Adjusting biaxial strain in the (0001) plane to reach a target mean nearest-neighbour distance in WMo6 (R-3)

This search looks for the biaxial strain in the (0001) plane that brings the mean nearest-neighbour distance of WMo6 (R-3) to 2.67 Å within 0.01 Å. All runs use EAM in LAMMPS. We can run the calculations at -3, -2, -1 and 0 %, and at no other settings.

Starting at 0 %, the calculation gives 2.73 Å. The value so far is too high. Because stretching a crystal usually moves its atoms apart, the next run uses -2 %, which gives 2.69 Å. A straight line through the last two runs reaches the target at about -3.0 %. The nearest available setting is -3 %, which gives 2.67 Å. Here the result falls within the tolerance around the target 2.67 Å, and the search ends.